The aim is to find the biaxial strain in the (100) plane at which the volume per atom of TiNbGe2 (Amm2) equals 16.33 Å³ to within 0.02 Å³. I use PBEsol calculations carried out with VASP. For this question I was limited to -0.75, 0, +0.75 and +1.5 %.

I start at 0 % and obtain 16.18 Å³.

At this point my result was too low. It is known that stretching a crystal usually gives it more volume, so the next setting I chose was +1.5 %, and it yielded 16.46 Å³.

From a linear estimate based on the last two runs, I expect the target near +0.80 %. I run the closest available setting, +0.75 %, and obtain 16.33 Å³.

This is close enough to 16.33 Å³ to meet the tolerance, and I stopped there.